A series of PBEsol calculations in the unnamed code was undertaken to establish the pressure at which the maximum zone-centre phonon frequency without LO shift of WSiGe (I4mm) lies within 1 cm⁻¹ of 397 cm⁻¹. It should be noted that results can be obtained only at 0, 3, 6 and 12 GPa.

The initial run was made at 3 GPa and produced 376 cm⁻¹. As the value is too low and the direction of the dependence is not yet known, a second run followed at 0 GPa, with the result 369 cm⁻¹.

A linear estimate from the last two results places the target at about 12.0 GPa. The run was made at 12 GPa, the closest setting available, and yielded 397 cm⁻¹. The result is within the tolerance, so no further runs are required.